## Finding the share of Al replaced by B that gives AlAs (zinc blende) the maximum zone-centre vibration frequency we want

The question here is simple: which share of Al replaced by B gives AlAs (zinc blende) a maximum zone-centre vibration frequency of 612 cm⁻¹, to within 9 cm⁻¹? We answer it step by step with PET-OMAD-S calculations in UPET 0.3.1. Only the following settings are available for the runs: 0, 25, 50, 75 and 100 %.

We begin at 75 %, which gives 639 cm⁻¹. Since the result is too high and one point tells us nothing about the direction, we add a run at 50 %. This gives 594 cm⁻¹. The settings 50 % and 75 % are neighbours, and the target of 612 cm⁻¹ lies between their results, but neither result is within the tolerance. The closest is 50 %, with 594 cm⁻¹. A straight line between the two results would reach the target at about 60 %.